## Lattice parameter c of Al3InO6 (R3) as a function of share of Al replaced by Ga

The target is a lattice parameter c of 13.84 Å for Al3InO6 (R3), within 0.01 Å. I varied the share of Al replaced by Ga and calculated each setting with PBE in the unnamed plane-wave code. At the moment the only settings I can compute are 0, 33.3, 66.7 and 100 %.

The first run, at 33.3 %, gives 13.49 Å. This is too low. I needed a second point to see the direction. At 0 % I get 13.46 Å. The last step moved the result away from the target. 66.7 %, on the opposite side, gives 13.81 Å. The change went the right way but fell short. Going on to 100 % gives 13.88 Å. The target of 13.84 Å lies between the results for 66.7 % and 100 %. These two are neighbouring settings. Neither result is within the tolerance. The closer one is 66.7 %, with 13.81 Å. A straight line between the two results would reach the target at about 81 %.

This table gives each run in the order I made it.

| share replaced (%) | c (Å) |
|---|---|
| 33.3 | 13.49 |
| 0 | 13.46 |
| 66.7 | 13.81 |
| 100 | 13.88 |